The task is to find, among 9 crystals that contain selenium, a crystal whose mean nearest-neighbour distance is 2.3916 Å, to within 0.0200 Å. Each candidate is calculated in turn with PBEsol in VASP 6.6.1. The mean atomic mass is already known for every candidate and is listed in the table below.

```
candidate    structure  mean atomic mass (u)
AlInAg2Se4          Pm                  84.2
Mg3Hg3Se5S        P31m                  91.8
Zn3Hg3Te5Se       P3m1                 126.2
V2SeO2          I4_1md                  42.6
Ge6TeSe5            Cm                  79.9
AlInSe3           R-3c                  75.7
Sn2TeSe         P4/nmm                 111.0
GaInTl2Se4        P2/m                 113.6
TiNb2VSe8         C2/m                  76.4
```

For crystals that contain selenium, a higher mean atomic mass has mostly gone together with a larger mean nearest-neighbour distance in earlier results. We use this to decide which candidate to try.

For the first candidate, V2SeO2, the mean nearest-neighbour distance is 1.9774 Å. That is too low, so the next candidate should have a higher mean atomic mass: Ge6TeSe5, at 79.9 u. It gives 2.6710 Å. This is too high, so a crystal with a lower mean atomic mass comes next: AlInSe3, with 75.7 u. It gives 2.5474 Å. After three runs, it is worth taking stock. The rule behind the search, together with the values computed so far, places the wanted mean atomic mass between 42.6 u and 75.7 u. None of the candidates left to try has a value in that interval, so the search stops at this point. Of the crystals computed, AlInSe3 came closest, at 2.5474 Å.